**Finding the biaxial strain in the (001) plane that gives Ga7Sb3P4 (Cm) a target volume per atom**

For Ga7Sb3P4 (Cm), the volume per atom should come to 23.93 Å³, within 0.05 Å³. Calculations with PBE in VASP determine the biaxial strain in the (001) plane needed. Calculations are available only at the following settings: -1.5, -0.75, 0, +0.75 and +1.5 %.

We start at 0 % and obtain 24.39 Å³. The value so far is too high. Since stretching a crystal usually gives it more volume, the next run moves to −0.75 %, which gives 24.15 Å³. The last two runs, joined by a straight line, point to about −1.44 %. The run at −1.5 %, the nearest setting, gives 23.90 Å³. That falls within the tolerance, which ends the search. It took three runs in total.